### ZrN (NiAs type): strain along [0001] under uniaxial stress required for a given volume per atom

Task: find the strain along [0001] under uniaxial stress at which the volume per atom of ZrN (NiAs type) reaches 12.348 Å³, within 0.006 Å³. Calculations use SevenNet-l3i5 in SevenNet. No settings other than -1, -0.5, 0, +0.5 and +1 % can be run.

A first run at 0 % gives a value of 12.289 Å³. Status: the value is too low. It is known that stretching a crystal usually gives it more volume. Setting +1 % lies on the side this indicates, and its result is 12.350 Å³. That meets the target of 12.348 Å³ within the set tolerance, so no further runs are needed.